Goal: find the share of Mo replaced by W that gives MoTe2 (single layer) an electron affinity of 3.890 eV, to within 0.005 eV. Each run is an LDA calculation in GPAW. The available settings are 0, 25, 50, 75 and 100 %. No other settings can be run.

First run: 75 %, giving 3.787 eV.

Below target. With only one run the direction is unclear, so we test 25 %, which gives 3.890 eV. This lies within the tolerance of the target. The search took two runs.